The question is which of 11 crystals of space group R3 that contain nitrogen has a mean nearest-neighbour distance of 2.2370 Å, within 0.0100 Å. The mean nearest-neighbour distance is calculated with r2SCAN in the unnamed code, one candidate at a time.

Below is the mean atomic mass of each candidate, known before the search.

```
candidate   mean atomic mass (u)
AlGa5N6                       38
ZrHf3Mo2N6                    75
Sc3GaIn2N6                    43
Cr2W3MoN6                     70
SiBPN4                        18
AlGa2N3                       35
CrWN2                         66
Y2Sc3GaN6                     39
Sc2AlN3                       26
WMoN2                         77
ZrHf3WMoN6                    83
```

Candidates are chosen with one trend in mind. In earlier results for crystals of space group R3 that contain nitrogen, those with a higher mean atomic mass mostly show a larger mean nearest-neighbour distance.

1. The first candidate is Y2Sc3GaN6. Its mean nearest-neighbour distance comes out as 2.0859 Å.
2. The last result is too low. A higher mean atomic mass should help, so CrWN2 (66 u) is calculated. It gives 2.0695 Å.
3. The result for CrWN2 moved away from the target, against the rule of thumb. So the mean atomic mass is not all that counts. The search goes on. Since the result is too low, the next candidate has a higher mean atomic mass. This is ZrHf3WMoN6, with 83 u. Its result: 2.2304 Å.

This crystal reaches 2.2370 Å within the tolerance. The search stops here.